## Selecting from crystals that contain phosphorus by transverse speed of sound

Which of 9 crystals that contain phosphorus has a transverse speed of sound of 2.98 km/s, within 0.10 km/s? To answer this, we calculate the transverse speed of sound with r2SCAN in VASP, one candidate at a time.

We begin with what is already known. Earlier calculations provide the volume per atom for every candidate, and these values are collected here.

```
candidate	structure	volume per atom (Å³)
Sr6BiPN2	Fm-3m	27.29
K5Ca2P3	I4/mmm	31.18
FeP2	Pnnm	12.55
In2CdSnP4	I-42m	25.62
Al4As3P	P-43m	22.23
CsMg4As2P	P4/mmm	26.29
AlBP2	R3m	16.00
In4AsP3	I-42m	26.40
Mg3P	Cu3Au type	18.62
```

For crystals that contain phosphorus, a larger volume per atom has mostly gone together with a lower transverse speed of sound in earlier results. We use this to decide which candidate to try.

The first candidate is AlBP2, with a transverse speed of sound of 5.51 km/s. Too high. Sr6BiPN2, with a larger volume per atom of 27.29 Å³, comes next. It yields 2.94 km/s. With this result the search ends: this crystal is the one that was looked for.